Question: at which pressure does the lattice parameter b of ScAuSn2O6 (Pmm2) come to 7.9228 Å, within 0.0300 Å? I answer it with PBEsol calculations in VASP 6.6.1. I have no settings other than 0, 2.5, 5, 7.5 and 10 GPa to work with.

Starting point 2.5 GPa. Result: 8.3721 Å. Current result: too high. Because pressure usually shortens the lattice parameters, the next setting is 7.5 GPa. It gives 7.9906 Å. Right direction, but not far enough. I go on to 10 GPa. It gives 7.9107 Å. This is close enough to 7.9228 Å. The search ends after three runs.